Searching crystals of three elements for a desired band gap

Our target is a band gap of 2.99 eV, within 0.10 eV, among 12 crystals of three elements. Candidates are calculated one at a time with HSE06 in VASP 6.6.1. The crystal structures had been relaxed with PBE before these calculations. Below, the candidates are listed together with their known mean atomic mass.

```
candidate         structure  mean atomic mass (u)
Al2SbAs               P-4m2                 62.66
GaInP2                   Cm                 61.62
Rb2IBr               P4/mmm                 94.44
Ga4AsP3                Amm2                 55.84
CdPbSe2                R-3m                119.39
ZrTi3O8                C2/m                 30.23
In2BiSb                 R3m                140.09
Ti2Sn3O10          P4_2/mnm                 40.79
Ga2InN3               P-3m1                 49.38
BaYAs                I4/mmm                100.39
BaMoO3     cubic perovskite                 56.26
TiCd2O4                Pbam                 48.10
```

Among crystals of three elements, a higher mean atomic mass has mostly gone together with a smaller band gap in earlier results. This trend guides which candidate we try next.

The search starts with CdPbSe2, which gives 1.02 eV. This is too low, so we turn to a crystal with a lower mean atomic mass: Al2SbAs, whose mean atomic mass is 62.66 u. It gives 1.39 eV. To bring the result up, we pick a crystal with a lower mean atomic mass, namely ZrTi3O8 (30.23 u), and obtain 3.35 eV. The last two results, joined by a straight line, suggest a mean atomic mass of about 36.19 u. Among the remaining crystals, Ti2Sn3O10 with 40.79 u is closest. Its result is 3.38 eV. The rule of thumb fails for Ti2Sn3O10, whose result moved away from the target. The mean atomic mass is clearly not all that counts, but we keep going. To bring the result down, we pick a crystal with a higher mean atomic mass, namely Ga2InN3 (49.38 u), and obtain 1.45 eV. From a linear estimate based on the last two results, the target corresponds to a mean atomic mass near 42.53 u. The closest remaining candidate is TiCd2O4 (48.10 u), which yields 2.93 eV. We find 2.93 eV for TiCd2O4, which is within tolerance, so the search stops after six runs.